At what pressure does the lattice parameter b of Zn2Hg2TeSe3 (Pm) come to 4.131 Å, within 0.005 Å? The runs below, done with Stillinger-Weber in LAMMPS 22 Jul 2025, answer this. I should say that runs are possible at 0, 2, 4 and 6 GPa and at nothing in between.

The first run was at 0 GPa, with a result of 4.176 Å.

Up to now the value is too high. It is known that pressure usually shortens the lattice parameters. Following that, the search moves on to 4 GPa, where the result is 4.100 Å.

Going by a straight line through the last two points, the target should be reached near 2.4 GPa. The nearest available setting, 2 GPa, gave 4.133 Å.

That meets the target within the tolerance, so there was no need to go further. In all, the search used three runs.

For reference, this is the full list of runs, in the same order as they were carried out.

```
pressure (GPa)	b (Å)
0	4.176
4	4.100
2	4.133
```